Finding the strain along [001] under uniaxial stress at which ZrTi2MoSi8 (C222) reaches a set density

Question: which strain along [001] under uniaxial stress gives ZrTi2MoSi8 (C222) a density of 4.839 g/cm³, within 0.006 g/cm³? It is answered by runs with PBE in GPAW 26.7.0. Only the following settings are available: -3.6, -2.4, -1.2 and 0 %.

Starting at 0 %, the result is 4.796 g/cm³. The value so far is too low. Since stretching a crystal usually lowers its density, the next setting is -2.4 %, which gives 4.875 g/cm³. The straight line through the last two points meets the target near -1.3 %. Next, then, is -1.2 %, with 4.836 g/cm³. Since this lies within the tolerance of the target value, no further runs are needed.

Listed below, in order of execution, are the runs described so far.

\begin{tabular}{lr}
\hline
strain (\%) & density (g/cm³) \\
\hline
0 & 4.796 \\
-2.4 & 4.875 \\
-1.2 & 4.836 \\
\hline
\end{tabular}